This search looks for the biaxial strain in its plane giving WSeS (single layer) a film height of 3.226 Å, with a tolerance of 0.005 Å. Each run is a PBE calculation in GPAW. We can run at -2, -1, 0, +1 and +2 % and at no other settings.

We begin at -1 %, which gives 3.276 Å.

The value is above the target. With only one point the direction is unknown, so we try 0 %, which gives 3.252 Å.

By a linear estimate the target sits at about +1.1 %, so the next run is at the nearest available setting, +1 %. Result: 3.229 Å.

This is within tolerance, so the answer is +1 %, giving 3.229 Å against a target of 3.226 Å. In all, three runs were needed.